### Matching a wanted formation energy within crystals that contain tantalum

I searched 9 crystals that contain tantalum for a formation energy of -1.17 eV/atom, allowing 0.05 eV/atom either way, calculating one candidate at a time with PBE in CP2K 2026.2.

Each candidate's volume per atom is known from earlier calculations and is given in the following table.

\begin{tabular}{lr}
\hline
candidate & volume per atom (Å³) \\
\hline
TaMoSnC (Pmm2) & 18.56 \\
Ta3Si5 (Pmmm) & 15.46 \\
Ba2TaBiO6 (R-3) & 16.15 \\
TiTaRe2 (Pmmm) & 15.74 \\
TaSbSe5 (I4mm) & 48.31 \\
TiTaCN (R3m) & 10.42 \\
HfTaC (P3m1) & 14.98 \\
TaWGe4 (P4/mmm) & 16.02 \\
Ta2Nb5C7 (C2/m) & 11.18 \\
\hline
\end{tabular}

The choice of candidates follows earlier results for crystals that contain tantalum: there, those whose volume per atom is larger mostly have a formation energy that is higher as well. For the first candidate, Ta3Si5, I obtained -0.22 eV/atom. That is too high, so I moved to a crystal with a smaller volume per atom: Ta2Nb5C7, at 11.18 Å³. It gave -0.64 eV/atom. To bring the value down, I turned to a crystal with a smaller volume per atom. That was TiTaCN, at 10.42 Å³, which gave -1.19 eV/atom. The value is close enough to -1.17 eV/atom, so this crystal is the one I wanted, found after three runs.